Calculations with AM05 in SIESTA 5.4.2 were used to find the pressure giving InTe (rock salt) a lattice parameter a of 6.0738 Å, within 0.0100 Å. No runs were possible between or beyond the listed settings, which were 0, 1, 2 and 4 GPa.

A first run at 0 GPa gave 6.1975 Å. The result up to this point was too high, and pressure usually shortens the lattice parameters. The search therefore went on with 1 GPa, which gave 6.1547 Å. A straight line through the last two runs reached the target at about 2.9 GPa. The nearest setting available, 2 GPa, gave 6.1194 Å. The last two runs, joined by a straight line, met the target near 3.3 GPa. The next run used 4 GPa, as near as was available, and gave 6.0490 Å. Neither 2 GPa nor 4 GPa, adjacent among the available settings, gave a result within the tolerance, although 6.0738 Å lay between their results. Interpolating linearly between the two suggested about 3.3 GPa. The better result came from 4 GPa, with 6.0490 Å.